The density of K2TaNbO6 (P4/mmm) should come to 5.858 g/cm³, give or take 0.006 g/cm³. We vary the biaxial strain in the (110) plane and compute the density with PET-MAD-S 1.6 in UPET 0.3.1. We can only run the calculations at -0.5, 0, +0.5 and +1 %.

We start at 0 %. The result is 5.819 g/cm³. The current value is too low, and stretching a crystal usually lowers its density. We therefore try -0.5 % and get 5.859 g/cm³. That is close enough to 5.858 g/cm³. The search stops after two runs. An interpolation between runs puts exactly 5.858 g/cm³ at about -0.487 %.